**Finding the biaxial strain in the (0001) plane at which Ge (P6_3/mmc) reaches a given density**

Using UPET and PET-OMat-S, we sought the biaxial strain in the (0001) plane at which the density of Ge (P6_3/mmc) comes to 4.788 g/cm³, with a tolerance of 0.010 g/cm³. No setting other than 0, +1, +2 and +3 % can be run.

At 0 %, the starting value is 5.032 g/cm³. The current value is too high. Stretching a crystal usually lowers its density, so +2 % is the next choice, and it gives 4.862 g/cm³. A straight line through the last two runs reaches the target near +2.9 %. The nearest available setting, +3 %, gives 4.782 g/cm³. The target, 4.788 g/cm³, is met within tolerance, and the search ends.